Calculations with PBE in VASP 6.6.1 search 15 crystals of space group Pmmm for a formation energy of -2.103 eV/atom, within 0.090 eV/atom, one candidate at a time.

The table below collects the mean nearest-neighbour distance of every candidate, taken from earlier calculations.

| candidate | mean nearest-neighbour distance (Å) |
|---|---|
| NbAlB4 | 1.9622 |
| Fe2CoPd | 2.5356 |
| MnFeNi2 | 2.5222 |
| Sr2Zr2Se3O3 | 2.4779 |
| SiGeSn2S8 | 2.4210 |
| CoCuAgPt | 2.6407 |
| HfTi3 | 2.8834 |
| TaNbSiGe | 2.6290 |
| LiLaPbP2 | 2.7035 |
| SiGeO4 | 1.8315 |
| Y2ScInN4 | 2.3555 |
| HfTiW2O8 | 2.0179 |
| NaLi3H4 | 2.0527 |
| IrWO4 | 1.9862 |
| ZnAlCuAs2 | 2.5605 |

Earlier results indicate that, within crystals of space group Pmmm, the formation energy is mostly higher where the mean nearest-neighbour distance is larger. This trend guides the selection. The search starts with MnFeNi2, whose formation energy comes out at -0.011 eV/atom. Since the value is too high, the search moves to SiGeO4, whose mean nearest-neighbour distance is smaller at 1.8315 Å. Its result is -2.071 eV/atom. This crystal fits the target of -2.103 eV/atom, and the search concludes after two runs in total.